This search looks for the biaxial strain in the (11-20) plane at which SiSbAsO7 (P6_3) reaches a volume per atom of 14.082 Å³, within 0.020 Å³. I ran the calculations with PET-MAD-S 1.6 in UPET. In this setup, runs are possible only at 0, +0.8, +1.6 and +2.4 %.

I began with a run at +0.8 %, which gave 13.913 Å³. At this point the result is too low. I know that stretching a crystal usually gives it more volume, so the next setting to try is +1.6 %. It gave 14.071 Å³. The result lies within the tolerance of the target, so no further runs are needed.